### Step by step: screening crystals that contain selenium for their band gap

Using PBE+D4 in VASP 6.6.1, we calculate the band gap of one candidate at a time, looking among 8 crystals that contain selenium for one that gives 2.68 eV within 0.10 eV. Before these calculations, the crystal structures had been relaxed with a different method, PBE.

The table below gives the mean atomic mass of each candidate, which we know beforehand.

| candidate | mean atomic mass (u) |
|---|---|
| CuSe (P6_3/mmc) | 71 |
| Be2SeS (P-4m2) | 32 |
| Be4SeS3 (P-43m) | 26 |
| ZnCuSeS (P3m1) | 60 |
| Cd8Te6SeS (Pmm2) | 111 |
| BeSe (zinc blende) | 44 |
| LuSe (rock salt) | 127 |
| In2Se3 (Imm2) | 93 |

Among crystals that contain selenium, earlier results show that the band gap is mostly smaller when the mean atomic mass is higher. This guides our choice of candidate.

1. We start with In2Se3. The calculation gives 0.22 eV.
2. We are below the target, so we go to Be4SeS3, whose mean atomic mass of 26 u is lower. This gives 2.66 eV.

This crystal matches the target closely enough, and the search is complete.